We looked for the pressure that brings the lattice parameter c of LaTaSe4 (Cmc2_1) to 7.0169 Å, with a tolerance of 0.0060 Å, using PBE in VASP 6.6.1. Our choice was restricted to the settings we could actually run, which were 0, 0.5, 1 and 1.5 GPa.

At 0 GPa, the result is 7.1410 Å.

So far the value is too high. We know that pressure usually shortens the lattice parameters, so the next step was 0.5 GPa, which gave 7.0977 Å.

Drawing a straight line through the last two results puts the target near 1.43 GPa, so we ran the closest available setting, 1.5 GPa, and got 7.0183 Å.

This is close enough to 7.0169 Å, and we are done after three runs.